### Which of the crystals that contain germanium has the wanted formation energy

The question was which of 8 crystals that contain germanium reaches a formation energy of −0.36 eV/atom within 0.02 eV/atom, and we answered it by calculating one candidate at a time with PBEsol in SIESTA.

From earlier calculations, the candidates have the following values of volume per atom.

```
candidate	structure	volume per atom (Å³)
Ni4Si3Ge	R3	11.55
Ge4Se3S5	Cm	20.69
SiGe3Sn2	P3m1	26.56
In2GeS4	I-4m2	21.49
Li3Ge	Fm-3m	14.90
Mg3Si2GeSb6	P31m	31.41
Ge3Sn	R3m	26.30
GeSnPbC	Pmm2	23.82
```

For crystals that contain germanium, earlier results show a higher formation energy mostly where the volume per atom is larger, so this trend guides the search. A first calculation for Ni4Si3Ge yields a formation energy of −0.42 eV/atom. Too low, so a larger volume per atom was needed next. Ge4Se3S5, with a volume per atom of 20.69 Å³, yields −0.25 eV/atom. A straight line through the last two results puts the target at a volume per atom of about 14.78 Å³. Of the remaining candidates, Li3Ge (14.90 Å³) comes nearest, and it gives −0.36 eV/atom. The target, −0.36 eV/atom, is thus matched within the tolerance, and the search ends with this crystal after three runs.